We search for the strain along [001] under uniaxial stress at which the uniaxial stress of AlGa4InN6 (Cmmm) reaches -3.92 GPa within 0.40 GPa, using r2SCAN calculations in the unnamed plane-wave code. The available settings are limited to -1.6, -0.8, +0.8 and +1.6 %.

A first run at +0.8 % gives a value of 1.86 GPa. We know that more stretching needs more tensile stress. As the present value is too high, the search continues with -0.8 % and obtains -2.01 GPa.

A linear estimate from the last two runs places the target near -1.59 %. We run the closest available setting, -1.6 %, and obtain -4.19 GPa. The result meets the target of -3.92 GPa within the tolerance, so the search stops after three runs.